For Co3RuSi8 (C2/m), the lattice parameter c depends on the pressure. The aim is a lattice parameter c of 6.6499 Å, within 0.0100 Å. We calculate it with PBE in GPAW. Only the settings 0, 5, 10 and 20 GPa can be computed. Values between them are not available.

The first run, at 0 GPa, gives 6.7101 Å. The current value is too high. We recall that pressure usually shortens the lattice parameters. This points to 5 GPa as the next setting, and the calculation gives 6.6551 Å. That value falls within the tolerance, and the search stops here.